We search 11 crystals with the bcc structure for one whose elastic constant C12 equals 79.4 GPa within 10.0 GPa. Each candidate in turn gets a calculation with MACE-MPA-0 in MACE. For each candidate, the mean nearest-neighbour distance is already known from earlier calculations:

```
candidate  mean nearest-neighbour distance (Å)
V                                        2.580
Ti                                       2.805
Co                                       2.434
Ag                                       2.873
Cr                                       2.481
Li                                       2.970
W                                        2.749
Rb                                       4.861
Ru                                       2.658
Mo                                       2.729
Mg                                       3.088
```

Earlier results for crystals with the bcc structure guide the search. In these crystals, the elastic constant C12 is mostly lower when the mean nearest-neighbour distance is larger.

For Mo, the first candidate, the calculated elastic constant C12 is 202.8 GPa.

The result lies above the target. We therefore turn to Mg, whose mean nearest-neighbour distance of 3.088 Å is larger, and obtain 38.4 GPa.

A linear estimate gives a mean nearest-neighbour distance of about 2.998 Å. Li comes nearest among the remaining candidates, with 2.970 Å, and its result is 14.7 GPa.

The value for Li moves the wrong way. Clearly the mean nearest-neighbour distance is not all that counts. Since the value is too low, we choose W, with a smaller mean nearest-neighbour distance of 2.749 Å. The calculation gives 258.7 GPa.

The last two points, on a straight line, place the target near a mean nearest-neighbour distance of 2.911 Å. We choose Ag, whose mean nearest-neighbour distance of 2.873 Å comes closest, and obtain 81.3 GPa.

With 81.3 GPa, Ag meets the target of 79.4 GPa, and the search ends after five runs.